# Finding a crystal with a wanted work function among films that contain nitrogen

Using CP2K 2026.2 with PBEsol, the work function is calculated for one candidate at a time, to find which of 13 films that contain nitrogen has a value of 4.761 eV, within 0.100 eV.

For each candidate, the mean nearest-neighbour distance has been calculated before, and the values are given in the table below.

```
candidate        crystal structure                    film  mean nearest-neighbour distance (Å)
YAl2N3(10-10)                P-3m1                   5.4 Å                                 1.90
Ti2CN(110)                  P4/mmm                   6.4 Å                                 2.08
Ba4Ca6N5(11-20)                  –  9 Å, Ba at the surface                                 2.36
WN(10-10)                 wurtzite                   5.0 Å                                 1.91
Nb2CN(11-20)                 P-3m1                  10.5 Å                                 2.14
LaNiBN(001)                 P4/nmm                   7.5 Å                                 1.92
CN(010)                          –  11 Å, C at the surface                                 1.41
NbN(11-20)                 WC type                   7.4 Å                                 2.14
HfN(001)                 rock salt                   9.0 Å                                 2.17
Ta2VN3(11-20)                    –   9 Å, V at the surface                                 2.10
HfTi2CN2(010)                 Immm                   6.6 Å                                 2.12
Ta2NbN3(11-20)                   –  9 Å, Nb at the surface                                 2.15
B7As5N2(110)                     –  12 Å, N at the surface                                 1.87
```

For films that contain nitrogen, previous calculations suggest that a larger mean nearest-neighbour distance usually goes together with a smaller value of the work function. The search made use of this trend.

The search starts with Ti2CN(110), which gives 3.610 eV. Since the result is below the target, a crystal with a smaller mean nearest-neighbour distance is chosen next. This is YAl2N3(10-10), whose mean nearest-neighbour distance is 1.90 Å, and it gives 4.678 eV. This result is close enough to the target of 4.761 eV, so the search ends with this crystal after two runs.